The share of W replaced by In at which W (bcc) reaches a desired density

At which share of W replaced by In does the density of W (bcc) reach 16.58 g/cm³, within 0.60 g/cm³? Calculations with PBEsol in VASP 6.6.1 answer this. Each candidate setting must come from this list: 0, 25, 50, 75 and 100 %.

A first calculation at 75 % yields 10.64 g/cm³. We are below the target but cannot yet tell which way to move, so the next run uses 100 % and returns 7.39 g/cm³. A linear estimate from the last two results points to about 29 %. We run the closest setting, 25 %, and get 16.63 g/cm³. This one is within the tolerance, and the search finishes.